We searched for the strain along [100] under uniaxial stress that brought the transverse strain of Zr2NbWC4 (C2/m) to −0.28 %, within 0.06 %, using r2SCAN calculations performed with VASP 6.6.1. The grid of settings comprised -2.4, -1.2, +1.2 and +2.4 % only.

A first calculation was made at +2.4 % and gave −0.55 %. Because a crystal that is stretched in one direction usually shrinks across it, and the result up to that point was too low, −1.2 % was chosen next. It gave 0.30 %. A straight line through the last two runs reached the target at about +1.3 %. The nearest available setting was +1.2 %, which gave −0.28 %. This was within the tolerance, and the search ended.

In the order of execution, the runs described in this section were as follows.

| strain (%) | transverse strain (%) |
|---|---|
| 2.4 | −0.55 |
| −1.2 | 0.30 |
| 1.2 | −0.28 |